### Locating a desired bulk modulus among crystals that contain aluminium

Which of 14 crystals that contain aluminium comes to a bulk modulus of 151 GPa, within 6 GPa? Calculations with r2SCAN in VASP, made one candidate at a time, answer this.

I list below the formation energy of the candidates, as known from earlier calculations.

```
candidate           formation energy (eV/atom)
AlPt (CsCl type)                         -1.00
Al2SbAs (P4/mmm)                         -0.04
AlGa4As5 (I-4)                           -0.49
NbAlO4 (P2/c)                            -3.14
Zr2HfAlN (Cmcm)                          -1.11
AlInBiP (P3m1)                           -0.20
AlPd3 (Cu3Au type)                       -0.61
NbAlPb2O6 (Fm-3m)                        -2.41
AlNi (Pmmn)                              -0.63
AlAgS2 (I-42d)                           -0.92
NbAl5Ni2 (I4/mmm)                        -0.57
Al3GaSb4 (P-43m)                         -0.25
AlP (wurtzite)                           -0.74
AlP (WC type)                            -0.13
```

Earlier results show a tendency among crystals that contain aluminium: a higher formation energy mostly goes with a lower bulk modulus. This served as a guide for the choice. I began with AlP (WC type), which gave 96 GPa. This is too low, so I turned to a crystal with a lower formation energy: AlAgS2, whose formation energy is -0.92 eV/atom. It gave 71 GPa. Contrary to the rule, AlAgS2 took the value further from the target, which shows that the formation energy alone does not decide. With the result too low, a lower formation energy was called for, and NbAlPb2O6 (-2.41 eV/atom) came next, giving 190 GPa. With the result too high, a higher formation energy was called for, and Zr2HfAlN (-1.11 eV/atom) came next, giving 152 GPa. The calculation for Zr2HfAlN gave 152 GPa, which meets the target of 151 GPa.